Selecting crystals of space group P4mm that contain arsenic by their density: a worked example

Goal: among 9 crystals of space group P4mm that contain arsenic, find one whose density is 2.807 g/cm³ within 0.200 g/cm³. Method: PBE calculations in VASP 6.6.1, one candidate after another.

Below, the candidates are listed together with their mean atomic mass, which is known beforehand.

```
candidate     mean atomic mass (u)
Li2Cu4BiAsO8                    42
Ag4SbAs                        105
BaSr2AsP                        84
KNaMg2As2                       43
Mn2Cd2AsP                       73
AuAsO2                          76
K2Ca2SbAs                       59
Li2Pt4BiAsO8                    75
BaPd2AsP                        91
```

Earlier results for crystals of space group P4mm that contain arsenic show that those with a higher mean atomic mass mostly have a higher density. This rule guides the choice of the next candidate. We start with BaPd2AsP, which gives 6.906 g/cm³. The result is above the target. The next choice is a crystal with a lower mean atomic mass: K2Ca2SbAs, at 59 u. It gives 2.667 g/cm³. The result lies within the tolerance around the target, which makes this crystal the answer to the search.